**Screening crystals that contain silver for a target mean nearest-neighbour distance**

For 14 crystals that contain silver, the mean nearest-neighbour distance is computed candidate by candidate with AM05 in VASP 6.6.1 until one reaches 2.87 Å within 0.04 Å.

The following table lists the known mean atomic mass of each candidate.

```
candidate              mean atomic mass (u)
NaNb2AgO6 (R3)                        41.27
InNiCuAg (Pmmm)                       86.23
MgAgSb (half-Heusler)                 84.64
Cu5AgSn6 (P-3m1)                      94.82
AgSn3 (I4/mmm)                       116.00
CuAg (Pmmn)                           85.71
AlCoAgPt (F-43m)                      97.22
Ag3Sb (Pmm2)                         111.34
AgSbSe2 (P3m1)                        96.89
In2Ag (P4/mmm)                       112.50
ZnNiAg2 (P4/mmm)                      84.95
AgPt3 (Cu3Au type)                   173.28
LiAgF2 (P6_3/mmc)                     38.20
Cs2YAgI6 (Fm-3m)                     122.40
```

The selection is guided by earlier results for crystals that contain silver: in these, mean atomic mass and mean nearest-neighbour distance mostly increase together.

1. For LiAgF2, the first candidate, the calculated mean nearest-neighbour distance is 2.14 Å.
2. The result is too low. Next is a crystal with a higher mean atomic mass: Ag3Sb, with 111.34 u. It gives 2.90 Å.

With this result, the crystal matching the target of 2.87 Å is found.